This search looks through 12 crystals of space group P3m1 that contain sulfur for a minimum direct gap of 1.50 eV, within 0.04 eV. I ran PBE calculations in GPAW for one candidate after another. The crystal structures were relaxed beforehand with PBEsol.

For every candidate, the mean atomic mass was known beforehand. It is listed below.

| candidate | mean atomic mass (u) |
|---|---|
| Zn4CdS5 | 53 |
| BaHfS3 | 82 |
| MgZn5S6 | 45 |
| Zn3HgS4 | 66 |
| Zn2SnS3 | 58 |
| Zn5Cd3S8 | 58 |
| CdPbS2 | 96 |
| AgSbSO | 69 |
| BeCd3Se2S2 | 71 |
| Pb4TeSe2S | 143 |
| Cd3SeS2 | 80 |
| GeSn2Te2S | 100 |

Earlier results for crystals of space group P3m1 that contain sulfur show that those with a higher mean atomic mass mostly have a smaller minimum direct gap. I use this to guide the choice.

My first calculation was for GeSn2Te2S. It gave 0.19 eV.

The result is below the target. Next came MgZn5S6, with a lower mean atomic mass of 45 u, which gave 2.35 eV.

The two latest results, joined by a straight line, point to a mean atomic mass of roughly 67 u. I chose Zn3HgS4, whose mean atomic mass of 66 u is closest, and got 0.97 eV.

To bring the value up, I picked Zn4CdS5, with a lower mean atomic mass (53 u), and got 1.52 eV.

With this result inside the tolerance, I have found the crystal, after four runs.